Which shear strain between [110] and [001] gives Sn (diamond) a mean nearest-neighbour distance of 2.815 Å, within 0.001 Å? Runs with MS1 in VASP 6.6.1 are carried out until this is settled. Each run must use one of the following settings: 0, +2.25, +4.5 and +6.75 %.

A first calculation is made at 0 %. The result is 2.838 Å.

An initial value above the target, obtained at the limit of the range, left settings on only one side to try. Next was +4.5 %: 2.822 Å.

From the last two runs, a linear estimate gives about +6.5 %. The next run is made at +6.75 %, the setting closest to it, with the result 2.814 Å.

This agrees with the target of 2.815 Å within the tolerance, which concludes the search after three runs.

The table below lists all runs described above, in the order in which they were carried out.

| strain (%) | mean nearest-neighbour distance (Å) |
|---|---|
| 0 | 2.838 |
| 4.5 | 2.822 |
| 6.75 | 2.814 |